Using VASP with PBEsol, we search for the pressure at which Co4NiGe (P-6m2) has a lattice parameter a of 3.9338 Å, to within 0.0020 Å. Runs can be done at 0, 2.5, 5 and 7.5 GPa, but not at any setting in between or beyond.

The search begins at 0 GPa, with a result of 3.9480 Å. So far the value is too high. Since pressure usually shortens the lattice parameters, the next setting to try is 2.5 GPa, which gives 3.9344 Å. That meets the target: at 2.5 GPa the result is 3.9344 Å, after two runs in total.